Using PBE in the unnamed plane-wave code, the change in volume per atom is calculated candidate by candidate until one of the 11 point defects in crystals that contain mercury comes within 0.2 % of −2.5 %.

Listed below is the distance to the site's neighbours of the candidates, as found in earlier calculations.

```json
[
  {"candidate": "ZnHg2Te3", "crystal structure": "C2", "defect": "In-doped, cell of 24 atoms", "mean distance to neighbours (Å)": 2.944},
  {"candidate": "Cd2Hg3Te3Se2", "crystal structure": "Cm", "defect": "P-doped, cell of 30 atoms", "mean distance to neighbours (Å)": 2.524},
  {"candidate": "Mg2Hg2TeSe3", "crystal structure": "P3m1", "defect": "Bi-doped, cell of 32 atoms", "mean distance to neighbours (Å)": 2.864},
  {"candidate": "GaHg2PtPb2", "crystal structure": "R-3m", "defect": "Ge-doped, cell of 24 atoms", "mean distance to neighbours (Å)": 2.962},
  {"candidate": "CdHg4TeSe4", "crystal structure": "Imm2", "defect": "Zn-doped, cell of 30 atoms", "mean distance to neighbours (Å)": 2.517},
  {"candidate": "Cd2Hg2Te3Se", "crystal structure": "R3m", "defect": "In-doped, cell of 32 atoms", "mean distance to neighbours (Å)": 2.873},
  {"candidate": "Cd2HgTe2Se", "crystal structure": "Imm2", "defect": "P-doped, cell of 30 atoms", "mean distance to neighbours (Å)": 2.511},
  {"candidate": "CdHgTeS", "crystal structure": "P-4m2", "defect": "Cl-doped, cell of 32 atoms", "mean distance to neighbours (Å)": 3.027},
  {"candidate": "CdHgTeSe", "crystal structure": "R3m", "defect": "Cl-doped, cell of 28 atoms", "mean distance to neighbours (Å)": 3.051},
  {"candidate": "CdHg5S6", "crystal structure": "Pm", "defect": "10% Al", "mean distance to neighbours (Å)": 2.331},
  {"candidate": "GaInHgTe4", "crystal structure": "I-4", "defect": "Ge-doped, cell of 35 atoms", "mean distance to neighbours (Å)": 2.753}
]
```

For point defects in crystals that contain mercury, earlier results suggest that the change in volume per atom is mostly larger where the distance to the site's neighbours is larger. Candidates are chosen with this in mind.

The first candidate is In-doped ZnHg2Te3, and its change in volume per atom comes out as −0.7 %. Since the value is above the target, a candidate with a smaller distance to the site's neighbours is chosen: Ge-doped GaInHgTe4, at 2.753 Å. Its result is −0.7 %. That is too high, so a crystal with a smaller distance to the site's neighbours comes next: P-doped Cd2HgTe2Se, with 2.511 Å. It gives −2.6 %. This crystal is the one that was looked for, found after three runs.